The task: find, among 10 crystals of space group P4/mmm, a crystal whose degree of spin polarisation near the Fermi level is 99.23 %, within 3.00 %. Each candidate gets its own PBE+U calculation in VASP 6.6.1. Before these calculations, we relax the crystal structures with PBE.

Our starting point is the mean atomic mass of each candidate, listed below.

| candidate | mean atomic mass (u) |
|---|---|
| La2AlFeSe6 | 83.4 |
| La2VCrO6 | 47.7 |
| La2VMnO6 | 48.0 |
| La2AlRuO6 | 50.2 |
| Ba2MnCrO6 | 47.8 |
| La2VFeO6 | 48.1 |
| La2VRuO6 | 52.6 |
| Ba2MnCoO6 | 48.5 |
| La2AlFeS6 | 55.3 |
| Sr2NbVO6 | 41.5 |

Earlier results for crystals of space group P4/mmm show that those with a higher mean atomic mass mostly have a lower degree of spin polarisation near the Fermi level. We use this to guide the choice.

For Ba2MnCrO6, our first candidate, the degree of spin polarisation near the Fermi level is 92.60 %. We need a higher value, so we choose La2VCrO6, with a lower mean atomic mass of 47.7 u. Its result is 100.00 %. The result lies within the tolerance of the target, which makes this the crystal we seek.